The maximum zone-centre phonon frequency without LO shift of crystals that contain caesium: a screening for a specified value

The question is which of 13 crystals that contain caesium has a maximum zone-centre phonon frequency without LO shift of 809.15 cm⁻¹, within 30.00 cm⁻¹. The maximum zone-centre phonon frequency without LO shift is calculated for one candidate at a time with PBEsol in VASP.

The following table gives, for each candidate, the volume per atom taken from earlier calculations.

```
candidate                   volume per atom (Å³)
CsAu3Se2 (P-3m1)                          29.563
Cs4Br3Cl (Im-3m)                          37.246
CsZnCl3 (cubic perovskite)                24.370
CsY2AsC (P4mm)                            33.614
CsCdAs3O6 (R3)                            19.892
Cs3Sb (Fm-3m)                             46.234
CsO (P6_3/mmc)                            24.500
CsCuO2 (Cmcm)                             21.482
CsAgCl2 (Cmcm)                            28.563
CsInMo2O8 (P-3m1)                         20.032
Cs2NaSbCl6 (Fm-3m)                        30.651
Cs2GeCl6 (Fm-3m)                          29.527
Cs2PtF6 (P-3m1)                           18.399
```

Earlier results for crystals that contain caesium show that those with a larger volume per atom mostly have a lower maximum zone-centre phonon frequency without LO shift. This guides the choice of candidates.

For CsAu3Se2, the first candidate, the result is 247.18 cm⁻¹.

Since the value falls short of the target, the next candidate should have a smaller volume per atom. The calculation for CsCdAs3O6, whose volume per atom is 19.892 Å³, gives 811.37 cm⁻¹.

This satisfies the tolerance, so the crystal is the one sought. The search required two runs in total.